The aim was to find, among 10 crystals with the wurtzite structure, a crystal with an elastic constant C13 of 34.8 GPa within 2.0 GPa. Calculations used SevenNet-0 in SevenNet, one candidate after another. Earlier calculations give the mean nearest-neighbour distance of every candidate. These values are listed below.

| candidate | mean nearest-neighbour distance (Å) |
|---|---|
| AlAs | 2.4832 |
| AlP | 2.3819 |
| InAs | 2.6799 |
| BeO | 1.6562 |
| BeSe | 2.2478 |
| CuH | 1.7284 |
| MgS | 2.4647 |
| BeS | 2.1103 |
| ZnS | 2.3605 |
| BeTe | 2.4558 |

For crystals with the wurtzite structure, earlier results show that the elastic constant C13 is mostly lower where the mean nearest-neighbour distance is larger. The search made use of this.

1. The first calculation, for BeO, gives 97.9 GPa.
2. The result exceeds the target. BeSe, with its larger mean nearest-neighbour distance of 2.2478 Å, gives 35.9 GPa.

This is the crystal that was sought.